The aim is to identify which of 13 crystals of space group I-4m2 has a formation energy of -2.0216 eV/atom, to within 0.1000 eV/atom. The formation energy is calculated with WC in SIESTA, one candidate at a time. Values of the mean nearest-neighbour distance, obtained in earlier calculations, are available for all candidates and are given below.

```
candidate,mean nearest-neighbour distance (Å)
GeSb2Se4,2.808
Ga5AsP4,2.383
In5AsP4,2.571
Zn5Se4S,2.431
HfSi2GeO8,1.706
GaGeBiS4,2.585
Hg5Se4S,2.652
ZrHf2TiN4,2.217
GeBiSbSe4,2.838
CaMgNF,2.256
HfTiSiGeO8,1.754
HfTiGe2O8,1.812
Al5AsP4,2.390
```

Earlier results for crystals of space group I-4m2 show that those with a larger mean nearest-neighbour distance mostly also have a higher formation energy. This tendency guides the choice of candidates here.

For Ga5AsP4, the first crystal considered, the formation energy comes out as -0.3793 eV/atom.

This value is too high, so a crystal with a smaller mean nearest-neighbour distance is considered next: HfTiGe2O8, whose mean nearest-neighbour distance is 1.812 Å. It gives -2.5556 eV/atom.

This value is too low, so a crystal with a larger mean nearest-neighbour distance is considered next: ZrHf2TiN4, whose mean nearest-neighbour distance is 2.217 Å. It gives -2.1581 eV/atom.

The result is below the target, which points to a crystal with a larger mean nearest-neighbour distance. For CaMgNF, with a mean nearest-neighbour distance of 2.256 Å, the value obtained is -2.0905 eV/atom.

With this result, the crystal sought has been found, the target of -2.0216 eV/atom having been met after four runs.